### Films that contain sulfur with a given ionisation energy

This entry searches 9 films that contain sulfur for an ionisation energy of 7.5 eV within 0.1 eV. Each candidate is calculated in turn with r2SCAN+D3(BJ) in VASP. Structures used here come from an earlier relaxation with r2SCAN.

The following values of band gap come from earlier calculations on the candidates.

```
candidate          crystal structure    film  band gap (eV)
CdHgS2(100)                   Pca2_1   7.2 Å          1.666
Mg3HgSe2S2(11-20)               P3m1  10.4 Å          2.145
CaSO4(001)                      Cmcm   7.0 Å          6.282
Hg2TeS(11-20)                    R3m   8.8 Å          0.995
Zn3TeSeS(100)                   Imm2   8.1 Å          2.014
ZnHgSeS(11-20)                   R3m   8.1 Å          1.549
SnSeS(110)                      Imma  10.6 Å          0.853
Cd3Se2S(100)                   I-4m2   8.6 Å          1.831
MgS(10-10)                    P6_3mc  10.4 Å          0.881
```

In earlier results for films that contain sulfur, those whose band gap is larger mostly have a higher ionisation energy. The selection follows this rule, restricted to films that contain sulfur.

A first calculation for Cd3Se2S(100) yields 6.0 eV.

Below target, so a larger band gap is needed. CaSO4(001), at 6.282 eV, gives 7.5 eV.

The value lies within the tolerance, so this crystal is the answer to the search.